### Biaxial strain in the (001) plane and the strain normal to the plane of Sb4Te3S3 (C2/m)

For Sb4Te3S3 (C2/m), we look for the biaxial strain in the (001) plane at which the strain normal to the plane equals -0.849 % within a tolerance of 0.200 %. The answer is found by running PET-OMat-S+D3(BJ) calculations in UPET at several settings. Runs can be carried out at -2, -1, +1 and +2 % and at no other settings.

Starting at -2 %, the value obtained is 1.711 %. The value so far was too high, and since a crystal that is stretched in a plane usually gets thinner across it, the search moved to -1 %, which gave 0.727 %. Drawing a straight line through the two most recent results puts the target at about +0.6 %. The closest setting that can be used is +1 %, which gives -0.800 %. This is within the tolerance of the target, so the search ended here after three runs.